Among 8 silicon-doped crystals, which one reaches a substitution energy of 0.9 eV within 0.1 eV? PBE calculations in VASP test one candidate at a time. The change in volume per atom of each candidate is known from earlier calculations and is listed below.

| candidate | crystal structure | defect | change in volume (%) |
|---|---|---|---|
| Al6CoRh | P-6m2 | Si-doped, cell of 32 atoms | -0.5 |
| GaIn2SbAs2 | P3m1 | Si-doped, cell of 24 atoms | -1.0 |
| Ga7Te10 | R32 | Si-doped, cell of 34 atoms | 0.0 |
| LiBe2GePb | P4/nmm | Si-doped, cell of 30 atoms | -1.0 |
| Ag3AsO4 | P-43n | Si-doped, cell of 32 atoms | -2.6 |
| AlGa2N3 | P3m1 | Si-doped, cell of 24 atoms | -0.6 |
| Nb4AsP3 | Pmm2 | Si-doped, cell of 32 atoms | -0.3 |
| Cs2TiPS | Pmmm | Si-doped, cell of 25 atoms | 0.6 |

Among silicon-doped crystals, a larger change in volume per atom has mostly gone with a higher substitution energy in earlier results, and the search uses this as a guide. The search starts with Si-doped Al6CoRh, which gives 0.7 eV. Since the value lies below the target, Si-doped Nb4AsP3 is chosen next for its larger change in volume per atom of -0.3 %. It yields 0.8 eV. This is the crystal that was looked for, and the search stops here.